For HfGe3O8 (Cmmm), we want a minimum direct gap of 2.11 eV (within 0.02 eV) and ask which biaxial strain in the (001) plane gives it. Calculations with PBEsol in Quantum ESPRESSO were used to find out. Our choice was restricted to the settings we could actually run, which were -3.6, -2.4, -1.2 and 0 %.

We started at −1.2 % and got 1.98 eV. This is lower than we want, and we need a second point to see which way to go. At 0 % we get 1.86 eV. Drawing a straight line through the last two results puts the target near −2.5 %, so we ran the closest available setting, −2.4 %, and got 2.10 eV. That lies within the tolerance of the target, so no more runs are needed.